The question was which pressure gave PbBi2Te4 (I-4m2) a lattice parameter c of 12.2332 Å, within 0.0500 Å. It was answered with calculations using r2SCAN in the unnamed plane-wave code. The set of settings at which runs could be made was restricted to 0, 1.5, 3 and 6 GPa.

The search began at 1.5 GPa, which gave 12.4965 Å. At this point the result was too high. It is known that pressure usually shortens the lattice parameters. The search therefore moved to 3 GPa, which gave 12.3378 Å. Continuing in the same direction, the next run was made at 6 GPa. The result was 12.0815 Å. No available setting met the tolerance. Settings 3 GPa and 6 GPa were neighbours whose results bracketed the target of 12.2332 Å, yet both fell outside the tolerance. The closest result, 12.3378 Å, came from 3 GPa. Linear interpolation between them placed the target at about 4.2 GPa.